### Selecting from crystals that contain oxygen by density

Exercise: which of 11 crystals that contain oxygen has a density of 5.85 g/cm³, within 0.20 g/cm³? The density is calculated one candidate at a time with PBE+D3(BJ) in VASP 6.6.1.

For all candidates, the mean atomic mass is available beforehand:

```
candidate	mean atomic mass (u)
SnO2 (fluorite)	50.2
H4CO (P2_12_12_1)	5.3
SiO2 (P-6m2)	20.0
P2CO3 (P6/mmm)	20.3
Hf2Pd2Se2Br2O3 (P-1)	85.1
SnPbO2 (P4mm)	89.5
BaTiO3 (cubic perovskite)	46.6
SnPb3O4 (Pmm2)	100.5
LaRuAsO (P4/nmm)	82.7
La2O3 (P-3m1)	65.2
IrO2 (rutile)	74.7
```

For crystals that contain oxygen, earlier results indicate that the density is mostly higher where the mean atomic mass is higher. The choice of candidates follows this trend.

The first run concerns La2O3 and gives 6.68 g/cm³. This result is too high. A crystal with a lower mean atomic mass is tried next. That is SnO2, with a mean atomic mass of 50.2 u. It gives 7.47 g/cm³. This departs from the rule of thumb, since the result for SnO2 moved away from the target. The mean atomic mass is not all that counts. The search continues. Being above the target, this calls for a lower mean atomic mass. The next candidate is therefore P2CO3, whose mean atomic mass of 20.3 u leads to 3.12 g/cm³. Drawing a straight line through the last two points gives a target mean atomic mass of about 39.1 u. The candidate closest to this is BaTiO3, with 46.6 u. It yields 5.92 g/cm³. The search therefore ends with this crystal.